### Pressure required for a given elastic constant C12 in NiAs (NiAs type)

The aim is the pressure giving NiAs (NiAs type) an elastic constant C12 of 164 GPa, within 2 GPa, found by PET-OMAD-S calculations in UPET. Values exist only at 0, 2, 4 and 8 GPa, with no intermediate settings.

The search starts at 2 GPa, with 136 GPa. As the value is too low and the trend unknown, a second run at 4 GPa yields 145 GPa.

A linear estimate places the target at about 8.2 GPa. The run at the nearest setting, 8 GPa, yields 165 GPa. The target of 164 GPa is thus met within the tolerance.